**Screening crystals that contain molybdenum for a target formation energy**

Among 15 crystals that contain molybdenum, we seek one with a formation energy of -1.239 eV/atom (within 0.050 eV/atom). Candidates are calculated singly, with r2SCAN in VASP 6.6.1, until one meets this.

Earlier calculations give the mean nearest-neighbour distance for every candidate, as set out in the following table.

```
candidate    structure  mean nearest-neighbour distance (Å)
Co4RuMo3            C2                               2.3883
ZrCr2MoN4         P3m1                               2.1380
TiMo3N2           Imm2                               2.0924
TaIr2Mo5         P-4m2                               2.5659
Nb2Co3Mo          R-3m                               2.5474
TiWMoC2            R3m                               2.1190
Hf4Mo2CN5        P-3m1                               2.1972
Ni2Mo2SiGe3         Pm                               2.4016
TiMoSi3Ge         Amm2                               2.6295
VMoAs2            P3m1                               2.5079
RuMo             P-3m1                               2.6811
TiCo6Mo          P-6m2                               2.4418
V5MoN6           P-6m2                               2.0691
TiNb3Mo2C3        P3m1                               2.1534
TiAl3Co3Mo        R-3m                               2.6132
```

Since earlier results for crystals that contain molybdenum show the formation energy mostly to be higher when the mean nearest-neighbour distance is larger, the candidates are chosen with this in mind.

Starting with VMoAs2, we obtain a formation energy of -0.394 eV/atom. As the result lies above the target, the next choice is TiMo3N2, with a smaller mean nearest-neighbour distance of 2.0924 Å. It gives -0.689 eV/atom. That is too high, so the next candidate is a crystal with a smaller mean nearest-neighbour distance: V5MoN6, whose mean nearest-neighbour distance is 2.0691 Å. It gives -1.235 eV/atom. This is the crystal that was sought, so the search stops after three runs.